The goal is to find, among 10 crystals with the half-Heusler structure, one with a density of 2.29 g/cm³ ± 0.30 g/cm³. Each candidate is calculated with HSE06 in VASP. The mean atomic mass of each candidate is already known:

| candidate | mean atomic mass (u) |
|---|---|
| TaIrSn | 164 |
| HfIrSb | 164 |
| CaHF | 20 |
| TiPdSn | 91 |
| MgAuSb | 114 |
| PdPtSi | 110 |
| PtRhSi | 109 |
| MgCuSb | 70 |
| MgAgSb | 85 |
| ZrPdSn | 105 |

Among crystals with the half-Heusler structure, a higher mean atomic mass has mostly gone with a higher density in earlier results. The search uses this to pick candidates.

1. The first candidate is ZrPdSn, with a density of 8.25 g/cm³.
2. Since the value is too high, we choose CaHF, whose mean atomic mass is lower at 20 u. The result is 2.46 g/cm³.

The search therefore ends here, with this crystal as the one sought.